Finding a crystal with a target mean nearest-neighbour distance among crystals of space group Cm

The task: among 17 crystals of space group Cm, find one with a mean nearest-neighbour distance of 2.551 Å, within 0.030 Å. Each candidate takes an r2SCAN+D3(BJ) calculation in the unnamed plane-wave code, run one after another. Here are the candidates with their known mean atomic mass:

| candidate | mean atomic mass (u) |
|---|---|
| HfTaTe2Se2 | 128.76 |
| AlGaTe5 | 104.96 |
| TiTeS | 69.18 |
| Li3AlGa2Se3S3 | 43.36 |
| As3PTe6 | 102.13 |
| AlInSe2 | 74.94 |
| V2W2Te3S5 | 84.39 |
| Ga2In2Sb3As | 101.16 |
| HgCdTe2 | 142.05 |
| Mo5Te2Se8 | 91.11 |
| Si2TeS3 | 46.66 |
| Ga4AsP3 | 55.84 |
| Ga4Se3S | 68.48 |
| BiSb5Te9 | 131.08 |
| ZrHf3Te5Se3 | 125.13 |
| ScAlIn2O6 | 39.76 |
| ScGa2N3 | 37.74 |

For crystals of space group Cm, earlier results suggest that the mean nearest-neighbour distance is mostly larger when the mean atomic mass is higher. We let this guide the search.

Candidate one is ScGa2N3, and its mean nearest-neighbour distance is 1.961 Å. Since the value is too low, the next candidate has a higher mean atomic mass: AlGaTe5 with 104.96 u, giving 2.661 Å. A straight line through the last two results puts the target at a mean atomic mass of about 94.40 u. Of the crystals left, Mo5Te2Se8 (91.11 u) comes nearest, and it gives 2.547 Å. That is close enough to the target of 2.551 Å, so this crystal is the answer.